This search finds the biaxial strain in the (001) plane for which ZrSi2O6 (C222) reaches a minimum direct gap of 5.169 eV, with a tolerance of 0.010 eV. Runs use PBE in VASP 6.6.1. Calculations can be set up at 0, +1.5, +3 and +4.5 % and at no other settings.

At 0 %, the result is 5.274 eV. The first run already used a setting at the end of the range, and its value came out too high. That leaves only the settings on one side of it, so the next run uses +1.5 %. It gives 5.245 eV. A straight line through the last two runs reaches the target near +5.4 %. The nearest available setting, +4.5 %, gives 5.046 eV. The last two runs, joined by a straight line, meet the target at roughly +2.6 %. The next run is at +3 %: 5.165 eV. The target is met within the tolerance, which ends the search.